**Finding the biaxial strain in the (001) plane that gives MgInNi2 (Heusler) a chosen mean nearest-neighbour distance**

At which biaxial strain in the (001) plane does MgInNi2 (Heusler) reach a mean nearest-neighbour distance of 2.690 Å, within 0.001 Å? We determine this by MACE-MPA-0 calculations with MACE. No settings other than -1.5, -0.75, 0, +0.75 and +1.5 % can be used for a run.

We begin with +0.75 %, which yields 2.686 Å. Known from physics: stretching a crystal usually moves its atoms apart. With the current value too low, the search moves to +1.5 % and obtains 2.691 Å. This lies within the tolerance around the target of 2.690 Å, so the search ends after two runs. An interpolation between the runs places the exact value of 2.690 Å at about +1.350 %.